# Which share of Ta replaced by V gives TaB2 (P6/mmm) the Young's modulus we want

The question is at which share of Ta replaced by V the Young's modulus of TaB2 (P6/mmm) reaches 490.3 GPa, within 5.0 GPa. I answered it with PET-OMAD-S calculations in UPET. The settings available to me are 0, 33.3, 66.7 and 100 %, and nothing in between.

The first run, at 0 %, gives 445.3 GPa. My first run sat at the very end of the available settings. Its value came out too low. So the search can only move in one direction. I ran 66.7 % next. The result is 505.3 GPa. The target is bracketed by 0 % and 66.7 %. A run at 33.3 %, between the two, gives 491.3 GPa. This is close enough to 490.3 GPa. The search ends after three runs.

Here are all the runs, in the order I made them.

| share replaced (%) | Young's modulus (GPa) |
|---|---|
| 0 | 445.3 |
| 66.7 | 505.3 |
| 33.3 | 491.3 |